## Finding a crystal with a given density among crystals of space group Pmmm

This search looks through 13 crystals of space group Pmmm for a density of 4.98 g/cm³, within 0.30 g/cm³. I ran PBE calculations in VASP 6.6.1 for one candidate after another. The table below lists the mean atomic mass of each candidate, which was already known.

```
candidate      mean atomic mass (u)
PtIrO4                         75.2
Zn4Ni2PdPt                     85.1
AlCuRuW                        93.9
Zr2TiGeO8                      35.9
Al3RhRu2                       64.3
MnFeCo2Ni2Pt2                  92.0
In6Ni5Ag                       90.9
Ti3TaSi4                       54.6
Ta2CN                          97.0
Al3CoRu2                       57.0
MnZnPd2                        83.3
MnCoNiPt                       91.9
Zr3HfS8                        59.1
```

I guide the choice by a trend seen in earlier results for crystals of space group Pmmm: those with a higher mean atomic mass mostly have a higher density.

Starting candidate: MnFeCo2Ni2Pt2, result 12.12 g/cm³. To bring the value down, I picked Ti3TaSi4, with a lower mean atomic mass (54.6 u), and got 6.04 g/cm³. The result is above the target. Next came Zr2TiGeO8, with a lower mean atomic mass of 35.9 u, which gave 5.10 g/cm³. That matches the target of 4.98 g/cm³ within the tolerance, so this is the crystal I was after.